Which share of Cl replaced by I brings the band gap of CsPbCl3 (cubic perovskite) to 1.444 eV, within 0.010 eV? Calculations with PBE, done in FLEUR, settle this. The structures used here come from a relaxation with r2SCAN. That step came first. Runs are possible only at 0, 33.3, 66.7 and 100 %.

At 33.3 %, the first run gives 1.565 eV.

The value so far is too high. A second run follows at 0 %, to see which way to go. Result: 2.088 eV.

The direction was wrong. The next run is at 66.7 %. Result: 1.466 eV.

The direction was right. The next run is at 100 %, further along. Result: 1.416 eV.

Settings 66.7 % and 100 % are neighbours. Their results bracket 1.444 eV, but neither lies within the tolerance. No setting in between is available. Best result: 66.7 %, with 1.466 eV. Estimate from a straight line: about 81 %.